Among 8 crystals that contain gold, one with a density of states near the Fermi level of 0.43 states/eV per atom, within 0.01 states/eV per atom, is sought. Calculations use revPBE in FLEUR, one candidate per run. The crystal structures were relaxed beforehand with a different method, PBE.

The candidates and their known mean atomic mass values are as follows.

```
candidate    structure  mean atomic mass (u)
CdNi2Au2Ge       P-6m2                116.06
In2Au3SnBi3       P3m1                174.02
GaNiCuAu         F-43m                 97.23
Ag2Au        CdI2 type                137.57
AgAu              R-3m                152.42
AgAuHg6           R-3m                188.55
NiAu              R-3m                127.83
In2AuSn2          C2/m                132.81
```

Among crystals that contain gold, mean atomic mass and density of states near the Fermi level mostly move in opposite directions in earlier results: a higher mean atomic mass goes with a lower density of states near the Fermi level. The search uses this. Starting with AgAu, the calculated density of states near the Fermi level is 0.29 states/eV per atom. To raise the value, a crystal with a lower mean atomic mass is taken: Ag2Au, at 137.57 u. Its result is 0.28 states/eV per atom. The value for Ag2Au is further from the target than before, which the rule of thumb does not predict. Other factors besides the mean atomic mass apply, and the search proceeds. To raise the value, a crystal with a lower mean atomic mass is taken: NiAu, at 127.83 u. Its result is 1.27 states/eV per atom. By a linear estimate from the last two results, the target lies at a mean atomic mass near 136.09 u. In2AuSn2, at 132.81 u, is the closest remaining candidate and gives 0.44 states/eV per atom. This crystal satisfies the requirement, so no further candidates are checked. Total: four runs.